**Search over biaxial strain in the (110) plane for a prescribed minimum direct gap in KNbO3 (cubic perovskite)**

Calculations with PBEsol in ABINIT were used to find the biaxial strain in the (110) plane that brings the minimum direct gap of KNbO3 (cubic perovskite) to 2.02 eV within 0.01 eV. All crystal structures were relaxed beforehand with PBE. Calculations are available only at -2.25, -1.5, -0.75 and 0 %.

The search starts at -1.5 %, with a result of 2.07 eV. As the value is above the target and its dependence on the setting is not yet known, a further run was made at -2.25 %, yielding 2.03 eV. This meets the target within the tolerance, so the search terminates.